**Search over biaxial strain in the (0001) plane for a target band gap of MgZnSe2 (P6_3mc)**

Which biaxial strain in the (0001) plane gives MgZnSe2 (P6_3mc) a band gap of 2.919 eV within 0.030 eV? Calculations with GLLB-SC in GPAW 26.7.0 answer this. All structures were taken from an earlier relaxation with LDA. Calculations are available only at 0, +1.2, +2.4 and +3.6 %.

A first calculation at 0 % returns 3.096 eV. Since the first run, at the extreme setting, came out too high, the search can only move in one direction. +1.2 % comes next and gives 2.939 eV. This meets the target within the tolerance, which ends the search.